At which pressure does the lattice parameter a of Mo (bcc) reach 3.153 Å, within 0.001 Å? Calculations with r2SCAN in GPAW answer this. We can run the calculation at 0, 2, 4, 6 and 8 GPa only.

The calculation at 8 GPa comes first. It gives 3.124 Å.

The current value is too low. Physics tells us that pressure usually shortens the lattice parameters. This points to 4 GPa, which gives 3.138 Å.

The last two runs give a straight line. It reaches the target at about -0.3 GPa. We run at 0 GPa, the nearest setting, and get 3.153 Å.

This meets the target 3.153 Å. No further runs are needed.